The task is to find, among 10 crystals that contain zinc, one whose elastic constant C11 equals 91.1 GPa to within 2.0 GPa. Candidates are calculated one after another with PET-OMat-S, using UPET.

For each candidate, the volume per atom is already known from previous calculations:

```
candidate   structure  volume per atom (Å³)
MnZnSeS           R3m                18.393
MnZn6O8         Fm-3m                10.709
Zn2AlAgTe4      I-42m                30.503
Zn2PbAsP         P4mm                24.184
ZnGeTe2        P4/mmm                25.514
Zn2BeSeS2        P3m1                19.359
Zn2TeSe         I-42d                26.471
ZnPbS2         P4/mmm                22.462
Mg3ZnSe4         R-3m                20.551
Li4ZnIn2Co        R3m                15.954
```

Previous results for crystals that contain zinc reveal that the volume per atom and the elastic constant C11 tend to move in opposite directions, those with a larger volume per atom mostly having a lower elastic constant C11. This helps to narrow the search.

1. For Zn2BeSeS2, the first crystal examined, the result is 116.5 GPa.
2. Too high, then. Moving to a larger volume per atom leads to ZnPbS2 (22.462 Å³), for which the calculation returns 90.0 GPa.

That matches the target of 91.1 GPa, so this crystal is the one being looked for.